## Strain along [001] under uniaxial stress required for a given volume per atom of KRu2BiO6 (Imm2)

For KRu2BiO6 (Imm2), the strain along [001] under uniaxial stress was sought at which the volume per atom equals 12.08 Å³ to within 0.01 Å³, using VASP with r2SCAN. Runs can be carried out at -4.5, -3, -1.5 and 0 % and at no other settings.

An initial calculation at −3 % resulted in 12.03 Å³. As the result is too low and stretching a crystal usually gives it more volume, the search was moved accordingly. With 0 %, 12.13 Å³ was obtained.

A straight line through the last two runs reaches the target at about −1.5 %. The nearest available setting, −1.5 %, gave 12.08 Å³. With this result inside the tolerance, the search was concluded after three runs.